The aim here is to find which of 17 arsenic-doped crystals has a change in volume per atom of -1.158 % within 0.200 %, calculating the change in volume per atom with MACE-MPA-0 in MACE for one candidate at a time.

For each candidate, the distance to the site's neighbours is already known from previous calculations and is shown below.

| candidate | crystal structure | defect | mean distance to neighbours (Å) |
|---|---|---|---|
| Si5C | P2/m | As-doped, cell of 24 atoms | 2.05 |
| Ta2Si3C5 | R3m | As-doped, cell of 30 atoms | 2.35 |
| Cd4SeS3 | Amm2 | As-doped, cell of 32 atoms | 2.59 |
| W4Si5Ge3 | Amm2 | As-doped, cell of 36 atoms | 2.70 |
| Mg2ZnCd2S5 | Imm2 | As-doped, cell of 30 atoms | 2.58 |
| Mg2Zn4SeS5 | P3m1 | As-doped, cell of 36 atoms | 2.51 |
| La2Sb | I4/mmm | As-doped, cell of 30 atoms | 3.29 |
| Li3PO4 | Pmn2_1 | As-doped, cell of 32 atoms | 1.72 |
| Sn2TeS3 | R-3m | As-doped, cell of 24 atoms | 2.74 |
| RuSi | P2_13 | As-doped, cell of 32 atoms | 2.75 |
| Li3P | P6_3/mmc | As-doped, +2% biaxial strain in the (0001) plane, cell of 72 atoms | 2.70 |
| ZnCd3Te3Se | R3m | As-doped, cell of 32 atoms | 2.55 |
| SiGe | R-3m | As-doped, cell of 28 atoms | 2.47 |
| Mg2CdSe3 | Cc | As-doped, cell of 36 atoms | 2.55 |
| CdCu2GeS4 | Pmn2_1 | As-doped, cell of 32 atoms | 2.43 |
| SiGe3 | P-3m1 | As-doped, cell of 32 atoms | 2.53 |
| Mg2ZnCdSe4 | I-42m | As-doped, cell of 32 atoms | 2.53 |

The choice of candidates was guided by a trend seen earlier for arsenic-doped crystals: where the distance to the site's neighbours is larger, the change in volume per atom is mostly smaller.

1. Starting with As-doped Li3P, the calculation yields 0.211 %.
2. To bring the value down, the search moves to a larger distance to the site's neighbours and takes As-doped RuSi (2.75 Å), which gives 0.613 %.
3. With As-doped RuSi, the value moves away from the target rather than toward it, so the distance to the site's neighbours cannot be the whole story. The search therefore continues. Since the result lies above the target, the next candidate has a larger distance to the site's neighbours. It is As-doped La2Sb, at 3.29 Å, and it gives -1.308 %.

The value is close enough to -1.158 % to identify this crystal as the one sought, after three runs.